At what biaxial strain in the (100) plane does Ga2SeS2 (Imm2) reach a maximum zone-centre phonon frequency without LO shift of 314.21 cm⁻¹, within 0.40 cm⁻¹? Calculations with PBE in VASP can answer that, as follows. Only the following settings can be run: -1.2, 0, +1.2 and +2.4 %.

Starting at +1.2 %, the calculation gives 315.23 cm⁻¹. Since the result is too high and a single run cannot tell the direction, I checked 0 % as well. The result there is 318.47 cm⁻¹. That moved away from the target, so I went to the other side, to +2.4 %, which gives 314.01 cm⁻¹. That is within tolerance of the target, so the search stops here.

Here are all the runs described above, in the order they were made:

| strain (%) | max. phonon at Γ, no LO shift (cm⁻¹) |
|---|---|
| 1.2 | 315.23 |
| 0 | 318.47 |
| 2.4 | 314.01 |